Among 8 crystals of space group I-4, I looked for one with a formation energy of −0.2439 eV/atom to within 0.0500 eV/atom. The calculations were done with MACE-MPA-0 in MACE 0.3.16, one candidate at a time.

The table below lists the mean nearest-neighbour distance for each candidate, taken from earlier calculations.

```
candidate	mean nearest-neighbour distance (Å)
ScHf2TaO8	2.01
CaCu2GeSe4	2.49
HfSi4GeN8	1.78
SnO2	1.97
YTlGe2N4	2.04
Be2GeSnAs4	2.34
CaCu2PbSe4	2.53
CaCu2SnSe4	2.52
```

In earlier results for crystals of space group I-4, the ones with a larger mean nearest-neighbour distance were mostly also the ones with a higher formation energy, and that guided the order of the search.

Starting with SnO2, the result was −1.4758 eV/atom. Since the result is below the target, I moved to a larger mean nearest-neighbour distance and took Be2GeSnAs4 (2.34 Å), which gave −0.1738 eV/atom. Too high, so the search moved to a smaller mean nearest-neighbour distance. The next candidate, YTlGe2N4 with 2.04 Å, gave −0.2678 eV/atom. Since that is close enough to −0.2439 eV/atom, this crystal is the one the search was meant to find, and the search ends after three runs.